## Finding the pressure that gives Au5Sn (R32) the wanted change in volume per atom

The question for Au5Sn (R32) is which pressure puts its change in volume per atom at -6.24 %, allowing 0.40 % either way. We find out with r2SCAN calculations in the unnamed plane-wave code. Calculations were possible only at 5, 10, 15 and 20 GPa.

Starting with 20 GPa, we get -10.49 %.
Our first run used the outermost setting there is, and the value it gave is too low. That leaves just one side to explore, so we move on to 15 GPa, which yields -8.48 %.
Drawing a straight line through the last two results, we expect the target at about 9.4 GPa. The nearest setting we can use is 10 GPa. It gives -6.16 %.
This run, at 10 GPa, gives -6.16 % and meets the target, so we stop after three runs.